This section searches 10 crystals of space group Fmmm for a density of 9.0 g/cm³ within 0.3 g/cm³, calculating one candidate after another with AM05 in SIESTA.

Known mean atomic mass of the candidates:

```
candidate  mean atomic mass (u)
Nb2W3                    147.47
SiSn                      73.40
MnFe2                     55.54
Fe2Co                     56.87
NbMo2                     94.94
WMo2                     125.25
TaMo2                    124.28
CaPd2P2                   62.97
TiTaZnSi                  80.57
Fe2Pd                     72.70
```

The choice is guided by earlier results for crystals of space group Fmmm, in which a higher mean atomic mass was mostly accompanied by a higher density.

NbMo2 is calculated first. Its density is 9.8 g/cm³.

The value is above the target, which calls for a lower mean atomic mass. TiTaZnSi, at 80.57 u, gives 9.1 g/cm³.

This crystal is the one sought, and the search ends after two runs.